**Progress on a search of crystals of space group P2/m that contain platinum by maximum atomic spin moment**

Using r2SCAN in VASP 6.6.1, we calculate the maximum atomic spin moment of 10 crystals of space group P2/m that contain platinum one at a time until we find one at 3.107 μB, within 0.050 μB. We did not relax the structures with the same method. They had been relaxed with PBEsol before these calculations.

We start from the density of states near the Fermi level of each candidate, which earlier calculations provide:

| candidate | DOS within 0.2 eV of the Fermi level (states/eV per atom) |
|---|---|
| FeCoNiPt | 0.58 |
| FeNiPtIr | 0.66 |
| Co4PdPt2Ir | 0.81 |
| CoNi2Pt | 0.86 |
| FeNiPt2 | 0.66 |
| CoPt | 0.82 |
| Co4PdPt2Rh | 0.85 |
| Fe5Ni3Pt2 | 0.59 |
| Co2PtRh | 0.81 |
| CoPd2Pt | 0.96 |

A useful guide comes from earlier results for crystals of space group P2/m that contain platinum: where the density of states near the Fermi level is higher, the maximum atomic spin moment is mostly smaller.

We started with Fe5Ni3Pt2, which gives 2.998 μB.

The result is below the target, which points to a crystal with a lower density of states near the Fermi level. Next is FeCoNiPt (0.58 states/eV per atom), giving 3.107 μB.

That matches the target of 3.107 μB within the tolerance, and the search ends after two runs.